The question was which of 10 crystals of three elements had a minimum direct gap of 3.187 eV, within 0.100 eV. The minimum direct gap was calculated for one candidate at a time with PBE in VASP 6.6.1. For all candidates, the mean atomic mass was known beforehand:

| candidate | structure | mean atomic mass (u) |
|---|---|---|
| ZnAl2O4 | Pnma | 26.19 |
| CuAgBr2 | R3m | 82.81 |
| LiAlO2 | P4_12_12 | 16.48 |
| Al5AsP4 | I-4 | 33.37 |
| YAl4N5 | I4/m | 26.69 |
| TaTlO4 | Cmc2_1 | 74.89 |
| Al4As3F3 | Cm | 38.97 |
| BaHfS3 | P4mm | 82.40 |
| BaSrO2 | P4/mmm | 64.24 |
| CdHgS2 | P3m1 | 94.28 |

Among crystals of three elements, a higher mean atomic mass had mostly gone with a smaller minimum direct gap in earlier results. The choice was guided by this.

The search began with Al5AsP4, which gave 1.980 eV. To raise the value, LiAlO2 was calculated next, its mean atomic mass being 16.48 u and thus lower. The result was 4.603 eV. Drawing a straight line through the previous two results pointed to a mean atomic mass of about 25.60 u. Among those left, ZnAl2O4 (26.19 u) was closest. Its result was 3.168 eV. With this result the crystal sought was found, and no further candidates were calculated.